The question is at which biaxial strain in the (0001) plane the band gap of NiO2 (P-3m1) reaches 1.393 eV, within 0.010 eV. I answered it with G0W0@PBE calculations in VASP. The structures were not relaxed with the method used here. That step was done with PBE+D3(BJ). I can only run it at -1.5, -0.75, 0, +0.75 and +1.5 %.

The first run, at 0 %, gives 1.519 eV. That lies above the target. A second run at -0.75 % was needed to find the direction. It gives 1.578 eV.

A linear estimate through the last two runs points to about +1.60 %. +1.5 % is the nearest setting available, and it gives 1.396 eV. That is within the tolerance, so the search stops here.